Goal: find, among 8 films that contain aluminium, a crystal whose ionisation energy is within 0.030 eV of 5.716 eV. The ionisation energy of each candidate is calculated separately with HSE06@PBE in GPAW 26.7.0. Crystal structures were taken from earlier PBEsol relaxations. The candidates and their band gaps, as obtained in earlier calculations, are as follows.

```
candidate         crystal structure                    film  band gap (eV)
AlGaInAs3(100)                    –  8 Å, As at the surface          1.608
Al2GaInP4(11-20)               P3m1                   7.8 Å          2.549
AlGaIn2As4(010)                  Cm                   6.2 Å          0.889
Al4GaAs5(100)                  Imm2                   4.0 Å          2.534
NbAlO4(100)                    C2/m                   5.8 Å          5.796
Al2InAs2P(010)                   Cm                   8.1 Å          1.927
AlGaSbP(11-20)                  R3m                   4.1 Å          2.315
Al3AsP2(11-20)                 P3m1                   5.9 Å          1.017
```

Earlier results for films that contain aluminium show that those with a larger band gap mostly have a higher ionisation energy. This guides the choice of candidates.

The first candidate is Al2GaInP4(11-20), with an ionisation energy of 6.051 eV.

The result exceeds the target. Moving to a smaller band gap, we take Al2InAs2P(010) (1.927 eV), which gives 5.738 eV.

With this result the crystal in question is found, after two runs.